**Finding the biaxial strain in the (0001) plane that gives ZrHf4Se10 (P-3m1) its wanted mean nearest-neighbour distance**

The aim is to find the biaxial strain in the (0001) plane at which ZrHf4Se10 (P-3m1) attains a mean nearest-neighbour distance of 2.6889 Å, to within 0.0010 Å. Calculations with PBE+D3(BJ) in VASP provide the answer. Only the settings -1.2, 0, +1.2 and +2.4 % enter the calculations, so the answer must come from among them.

A first run at 0 % returns 2.6705 Å. The search now has a value that is too low. Because stretching a crystal usually moves its atoms apart, it turns to +1.2 %, and this run produces 2.6798 Å. A straight line through the last two runs reaches the target at about +2.4 %. The nearest available setting is +2.4 %, and it gives 2.6892 Å. This is within the tolerance of the target value, so the search ends.